**Identification of a crystal with a specified volume per atom among crystals that contain ruthenium**

The volume per atom of 14 crystals that contain ruthenium is computed candidate by candidate at the PET-MAD-S 1.6 level in UPET until a value of 15.79 Å³ within 0.20 Å³ is obtained. The following table gives the mean atomic mass of each candidate, which is known in advance.

| candidate | structure | mean atomic mass (u) |
|---|---|---|
| Co2Ni2RuSi10 | I4mm | 41.1 |
| Al6NiCu2Ru3 | Cmmm | 54.2 |
| NiCuRu | I4mm | 74.4 |
| Cr3Ru3P2 | Pm | 65.1 |
| TiTaAlRu | P4mm | 89.2 |
| NbRuN2 | P4/mmm | 55.5 |
| HgRu2Si | P4/mmm | 107.7 |
| RhRu | C2/m | 102.0 |
| Sc3CuRu2 | P-3m1 | 66.8 |
| NbRuO4 | Cmmm | 43.0 |
| Al2Ru | I4/mmm | 51.7 |
| RuSe2 | Pnnm | 86.3 |
| LiGa2Ru | Heusler | 61.9 |
| TaRu | Imma | 141.0 |

Earlier results for crystals that contain ruthenium show that a higher mean atomic mass mostly goes with a larger volume per atom, and this trend is used to guide the choice of candidates. Calculation of the first candidate, NbRuO4, gives 11.14 Å³. The result lies below the target, and the next candidate is therefore HgRu2Si, whose mean atomic mass is higher at 107.7 u. A value of 14.57 Å³ is obtained. From a straight line through the two most recent results, a mean atomic mass of about 130.7 u is expected to meet the target. TaRu (141.0 u) comes closest among those left and gives 15.89 Å³. The target of 15.79 Å³ is thus met by this crystal, and no further candidates were examined.